We search for the strain along [0001] under uniaxial stress at which the volume per atom of BiFeO3 (R3c) equals 12.024 Å³ within 0.006 Å³, using PBEsol in VASP 6.6.1. Runs can only be done at -1.5, -1, -0.5 and 0 %. Nothing in between is available.

The first run, at 0 %, gives 12.100 Å³.

We know that stretching a crystal usually gives it more volume. With the value so far too high, the next setting to try is −1 %. It gives 12.022 Å³. This meets the tolerance, which ends the search after two runs.